At which biaxial strain in the (001) plane does the mean nearest-neighbour distance of Ni3PtSi4 (Pm) reach 2.292 Å, within 0.001 Å? This was determined by PBEsol calculations in VASP 6.6.1. The available settings are limited to -1.5, -1, -0.5 and 0 %.

A first calculation at 0 % gives a value of 2.300 Å. So far the value is too high. It is known that stretching a crystal usually moves its atoms apart. The search therefore continues with -1 %, and the result is 2.295 Å. According to a straight line through the last two values, the target should be met at roughly -1.60 %. The run at -1.5 %, the nearest setting available, gives 2.292 Å. As this lies within the tolerance around the target value, 2.292 Å, the search stops here after three runs.